Searching crystals of three elements for a target minimum direct gap

Here the aim was a minimum direct gap of 3.193 eV, within 0.100 eV, among 11 crystals of three elements. Each candidate was calculated in turn at the PBE0 level in PySCF 2.15.1. For the geometries, we relied on an earlier relaxation with r2SCAN. Known values of the mean atomic mass for all candidates are given in the following table.

<table>
<tr><th>candidate</th><th>structure</th><th>mean atomic mass (u)</th></tr>
<tr><td>Ge2TeS</td><td>Cm</td><td>76</td></tr>
<tr><td>Pb3Te2Se</td><td>P-3m1</td><td>159</td></tr>
<tr><td>Al2SbAs</td><td>R3m</td><td>63</td></tr>
<tr><td>LiScS2</td><td>P3m1</td><td>29</td></tr>
<tr><td>GaB2As3</td><td>P3m1</td><td>53</td></tr>
<tr><td>BaCu2S2</td><td>I4/mmm</td><td>66</td></tr>
<tr><td>GaAgTe2</td><td>I-42d</td><td>108</td></tr>
<tr><td>Al2BSb3</td><td>I-4m2</td><td>72</td></tr>
<tr><td>KSnI3</td><td>cubic perovskite</td><td>108</td></tr>
<tr><td>SnPbO3</td><td>cubic perovskite</td><td>75</td></tr>
<tr><td>InAlN2</td><td>Pmc2_1</td><td>42</td></tr>
</table>

For crystals of three elements, earlier results indicate that the minimum direct gap is mostly smaller where the mean atomic mass is higher. This served as a guide in the search.

For GaAgTe2, the first candidate, the calculated minimum direct gap is 1.535 eV.

Next, Al2SbAs was chosen for its lower mean atomic mass of 63 u, since the previous value was too low. It yields 1.753 eV.

The result falls short of the target. Moving to a lower mean atomic mass, we calculated InAlN2 (42 u) and obtained 3.204 eV.

This crystal is therefore the one sought, and the search ended after three runs.